### Selecting one of the single layers by its minimum direct gap

Among 12 single layers, one was sought whose minimum direct gap came to 2.0 eV, to within 0.1 eV. The candidates were calculated one by one with rev-vdW-DF2, using CP2K 2026.2.

Earlier calculations had already given the mean nearest-neighbour distance for every candidate. These values are collected below.

```
candidate   mean nearest-neighbour distance (Å)
ZrHfSe4                                    2.68
SiPbCS                                     2.05
HfTiN2Cl2                                  2.19
Sn2SeS3                                    2.64
WO2                                        2.04
AlCuSb4Te8                                 2.91
W2MoSe3S3                                  2.46
ZrHf3S8                                    2.54
Sn2Se3S                                    2.70
ScGeBiTe4                                  2.99
WSe2                                       2.55
HfSeS                                      2.59
```

For single layers, earlier work had found that the minimum direct gap tended to be smaller when the mean nearest-neighbour distance was larger. This served as a guide in choosing candidates.

Starting with SiPbCS, the calculation gave 0.5 eV. This was too low, so a crystal with a smaller mean nearest-neighbour distance was taken next: WO2, whose mean nearest-neighbour distance was 2.04 Å. It gave 2.0 eV. It was thus the crystal that had been looked for, with a result matching the target of 2.0 eV.